Silver-doped crystals: finding a crystal by its substitution energy

Among 13 silver-doped crystals, find one with a substitution energy of 3.69 eV to within 0.10 eV. Each candidate needs its own r2SCAN calculation in VASP 6.6.1.

Earlier calculations give the distance to the site's neighbours of each candidate. They are listed below.

```
candidate  crystal structure                      defect  mean distance to neighbours (Å)
MgScGaO4                 R3m  Ag-doped, cell of 28 atoms                            2.176
SrMg2Sb2               P-3m1  Ag-doped, cell of 30 atoms                            2.893
Ti3Au                  Pm-3n  Ag-doped, cell of 32 atoms                            2.861
TaNbRu6               P4/mmm  Ag-doped, cell of 32 atoms                            2.790
Mg2Sc               P6_3/mmc  Ag-doped, cell of 24 atoms                            3.170
MgZn2CdS4               P3m1  Ag-doped, cell of 32 atoms                            2.475
AuPt3                   Cmmm  Ag-doped, cell of 32 atoms                            2.810
CdSiAs2                I-42d  Ag-doped, cell of 32 atoms                            2.584
Al5Cu                  P-3m1  Ag-doped, cell of 24 atoms                            2.747
ZnMoO4                  P2/c  Ag-doped, cell of 24 atoms                            2.217
Pd2Si           antifluorite  Ag-doped, cell of 24 atoms                            2.539
CdAs2                 I4_122  Ag-doped, cell of 24 atoms                            2.660
Ba2CuHgO4             P4/mmm  Ag-doped, cell of 32 atoms                            2.093
```

Among silver-doped crystals, a larger distance to the site's neighbours mostly goes with a lower substitution energy. We use this to choose the next candidate.

We begin with Ag-doped CdAs2. It gives 1.17 eV.

That is too low. So we pick a crystal with a smaller distance to the site's neighbours: Ag-doped ZnMoO4, whose distance to the site's neighbours is 2.217 Å. It gives 3.67 eV.

That is the crystal we wanted. It took two runs.